# Finding the thickness of a film with (10-10) faces at which InN (wurtzite) reaches a given surface energy

In this exercise we look for the thickness of a film with (10-10) faces at which InN (wurtzite) has a surface energy of 1.196 J/m², within 0.002 J/m². The calculations are done with PBE in GPAW 26.7.0. We are restricted to the settings 6.2, 9.3, 12.4 and 15.5 Å, and no other runs can be performed.

Starting at 6.2 Å, we find 1.103 J/m². With the first setting taken from one end of the range, the value it gives is too low, and so the search can only continue in one direction. Moving on to 12.4 Å, we obtain 1.192 J/m². The last step went the right way but not far enough, so we continue further to 15.5 Å. This gives 1.196 J/m². The result lies within the tolerance, and the search for 1.196 J/m² is complete after three runs.